### Screening of films with (010) faces that contain tellurium for a target value of ionisation energy

The aim is to identify which of 11 films with (010) faces that contain tellurium has an ionisation energy of 4.4 eV, within 0.1 eV. The ionisation energy is calculated for one candidate at a time with PBEsol in VASP. The table below lists the band gap of the candidates, as determined in earlier calculations.

```
candidate           crystal structure                    film  band gap (eV)
Zn5TeSe3S(010)                   Imm2                   4.0 Å           1.94
Bi3SbTe3S3(010)                    Cm                   4.2 Å           1.68
MgCdHgTe3(010)                   Imm2                   9.2 Å           1.31
Sn2Sb2Te5(010)                     Cm                   6.2 Å           0.60
BiSbTe2S(010)                      Cm                   4.2 Å           1.20
ZnInAgTe3(010)                     Cm                   8.9 Å           1.18
In4Te3O3(010)                      Cm                   4.2 Å           1.46
Ga10Hg5Te4Se6(010)                  –  9 Å, Te at the surface           0.54
Ge2BiSbTe5(010)                    Cm                  12.1 Å           0.51
BiSbTe2Se(010)                     Cm                   4.3 Å           1.18
InTe(010)                        C2/m                   4.5 Å           0.75
```

Earlier results for films with (010) faces that contain tellurium show that those with a larger band gap mostly have a higher ionisation energy. This is used to guide the choice of candidates.

BiSbTe2Se(010) was calculated first and yielded 4.8 eV. As the last result is too high, Sn2Sb2Te5(010), with a smaller band gap (0.60 eV), was calculated next and gave 4.4 eV. The value falls within the tolerance, so the search was stopped at this crystal.